I look for the pressure that gives Ga3InSe2S2 (P3m1) a volume per atom of 23.35 Å³, within 0.10 Å³. Method: SevenNet-0+D3(BJ), run in SevenNet 0.13.0. Only 0, 1.5, 3 and 4.5 GPa can be computed, so I stay with those.

Starting point 0 GPa. Result: 24.42 Å³. Current result: too high. Because pressure lowers the volume per atom, the next setting is 1.5 GPa. It gives 23.39 Å³. That meets the target of 23.35 Å³, and I end the search.